**In search of the right share of Ir replaced by Rh: the lattice parameter a of AlIr (CsCl type)**

At which share of Ir replaced by Rh does the lattice parameter a of AlIr (CsCl type) reach 2.9806 Å, within 0.0010 Å? Calculations with PET-OMAD-S in UPET 0.3.1 are used to answer this question. Within this study, a crystal can be computed at 0, 25, 50, 75 and 100 % only.

An initial run is made at 0 %, and it gives 2.9891 Å. With the extreme setting of the first run giving too high a result, every remaining candidate lay on a single side of it. Of these, 25 % was tried next, and the calculation returned 2.9847 Å.

On a linear estimate from the last two runs, the target lies near 48 %. The nearest setting on offer is 50 %, with a result of 2.9800 Å. With this result inside the tolerance, the search is complete after three runs.

For reference, all of the runs discussed so far are collected in the following table, in the sequence in which they were made.

| share replaced (%) | a (Å) |
|---|---|
| 0 | 2.9891 |
| 25 | 2.9847 |
| 50 | 2.9800 |